**A chosen density for Hf2Au (I4/mmm), reached by varying the biaxial strain in the (001) plane**

We look for the biaxial strain in the (001) plane that brings the density of Hf2Au (I4/mmm) to 15.33 g/cm³ (tolerance 0.01 g/cm³), calculating with PET-OMAD-S in UPET 0.3.1. Calculations can be done at 0, +0.8, +1.6 and +2.4 % and at no other setting.

We start at 0 % and get 15.45 g/cm³. The value so far is too high. Since stretching a crystal usually lowers its density, the next setting to try is +0.8 %. It gives 15.40 g/cm³.

A straight line through the last two runs reaches the target at about +1.92 %. The nearest available setting is +1.6 %, which gives 15.36 g/cm³. Going by a straight line through the last two results, the target should be near +2.20 %. At +2.4 %, the nearest setting, we get 15.32 g/cm³. This meets the target, and we stop.